A target change in volume per atom among point defects in crystals that contain nitrogen

We searched 11 point defects in crystals that contain nitrogen for a change in volume per atom of 3.964 % within 0.200 %, calculating one candidate at a time with PET-MAD-S 1.6 in UPET 0.3.1. Below are the distances to the site's neighbours of the candidates, as found in earlier calculations.

| candidate | crystal structure | defect | mean distance to neighbours (Å) |
|---|---|---|---|
| TaNbCN | R3m | P-doped, cell of 28 atoms | 2.4391 |
| Ga3AlN4 | P-43m | B-doped, cell of 32 atoms | 1.6519 |
| Al4Ga2P3N3 | P3m1 | Te-doped, cell of 48 atoms | 2.5491 |
| NbMo3C2N2 | P3m1 | S-doped, +1.2% biaxial strain in the (0001) plane, cell of 32 atoms | 2.3697 |
| AlGa3P2N2 | P3m1 | O-doped, cell of 32 atoms | 2.1610 |
| Li4ZnH3N3 | Imm2 | Ga-doped, cell of 44 atoms | 1.9786 |
| Zr3Ge3N8 | R-3m | 8.33% Nb | 1.9621 |
| Zr2HfTiN4 | Pmm2 | 12.5% Bi | 2.3718 |
| Ta2W3C2N3 | P3m1 | 11.1% H | 2.2426 |
| Y2Sc2AlN5 | R3m | Hf-doped, cell of 30 atoms | 2.2280 |
| Mn3IrN | Pm-3m | 25% Pb | 2.8435 |

For point defects in crystals that contain nitrogen, earlier results mostly pair a larger distance to the site's neighbours with a larger change in volume per atom, and this guides the search.

First up is Hf-doped Y2Sc2AlN5: −1.311 %. Too low. Next is Mn3IrN with 25% Pb, with the larger distance to the site's neighbours of 2.8435 Å, giving 4.005 %. The result is within tolerance, so this is the crystal sought, and the search ends after two runs.